# The surface energy across films that contain magnesium and the search for a desired value

Calculations with GPAW 26.7.0, using PBEsol, are performed candidate by candidate in order to find which of 15 films that contain magnesium has a surface energy of 0.393 J/m², within 0.040 J/m². The table below lists the mean nearest-neighbour distance of each candidate, taken from calculations carried out previously.

```
candidate       crystal structure    film  mean nearest-neighbour distance (Å)
MgAl2Cu(001)                 Cmcm  10.6 Å                                2.525
MgPb(100)                    Pmma  10.7 Å                                3.141
MgF2(001)                  rutile  13.7 Å                                1.951
MgCuAs(001)                P4/nmm  18.7 Å                                2.591
La2MgTiO6(010)             P2_1/c   5.6 Å                                1.993
MgCdSeS(11-20)               P3m1   8.3 Å                                2.458
MgGeSb2(11-20)               P3m1   4.4 Å                                2.595
MgZn4S5(100)                  I-4  17.1 Å                                2.276
MgSe(110)             zinc blende   4.2 Å                                2.498
Ba2Mg(101)                 I4/mcm   8.4 Å                                3.559
Li5Mg(10-10)                P-62m  18.3 Å                                3.007
MgZnSe2(10-10)             P6_3mc  10.6 Å                                2.429
MgNi(110)               CsCl type  12.8 Å                                2.568
Mg2ZnO3(001)               I4/mmm   6.3 Å                                2.094
MgZnO2(010)                Pmc2_1   5.6 Å                                1.894
```

In earlier results for films that contain magnesium, the mean nearest-neighbour distances and surface energies have mostly moved in opposite directions, a larger mean nearest-neighbour distance usually meaning a lower surface energy. The selection follows this pattern.

The first candidate is MgSe(110), whose surface energy comes out at 0.437 J/m².

The next candidate, MgNi(110), has a larger mean nearest-neighbour distance, namely 2.568 Å, since the last result was too high. Its value is 1.323 J/m².

The calculation for MgNi(110) runs counter to the rule of thumb and takes the result further from the target. Clearly, the mean nearest-neighbour distance is not the whole story, and the search continues. To lower the result, a candidate with a larger mean nearest-neighbour distance is needed, and Ba2Mg(101) (3.559 Å) is calculated next, giving 0.369 J/m².

The result agrees with the target of 0.393 J/m² to within the tolerance, so this crystal is the one required.